Search for the strain along [100] under uniaxial stress that brings the median optical transition energy of W3MoO12 (I4mm) to 5.32 eV, within 0.03 eV, using TASK calculations in VASP 6.6.1. Before these runs the structures were relaxed with a different method, r2SCAN. Only -2.4, -1.2, 0, +1.2 and +2.4 % can be run, and nothing else is available.

Starting at 0 % gives 5.47 eV. Too high so far, and one run does not show which way to move. Second run at +1.2 %: 5.33 eV. This is close enough to 5.32 eV, so the search ends here, after two runs.